Selecting from crystals that contain nitrogen by density

Calculations with optB88-vdW in SIESTA are used to search 11 crystals that contain nitrogen. The target is a density of 6.069 g/cm³, with a tolerance of 0.200 g/cm³. One candidate is calculated at a time. We already know the mean atomic mass of all candidates. It is listed below.

```
candidate,structure,mean atomic mass (u)
Sc3AlN4,Imm2,27
TaMoN2,Imm2,76
YSc4N5,I4/m,34
Si2GeN4,Pm,26
Ti3N2O3,Cmcm,27
AlIn3N4,Cm,53
LaTaN2O,Fmmm,73
ZrPt2GeN4,Cm,76
InAlN2,P-4m2,42
Zn2GaPN4,I-4,36
In3P2N,P3m1,70
```

Earlier results for crystals that contain nitrogen show a pattern. Those with a higher mean atomic mass mostly have a higher density. This guides the choice of candidates. The search starts with TaMoN2, which gives 11.903 g/cm³. The value is too high. A lower mean atomic mass is called for, so Sc3AlN4 comes next (27 u). The result is 3.551 g/cm³. A linear estimate from the last two results points to a mean atomic mass near 42 u. The closest candidate left is InAlN2, with 42 u. Its value is 5.313 g/cm³. Drawing a straight line through the last two points, we expect the target at a mean atomic mass of roughly 48 u. We take AlIn3N4 (53 u), the nearest remaining. The result is 5.992 g/cm³. The search is complete after four runs. This is the crystal sought.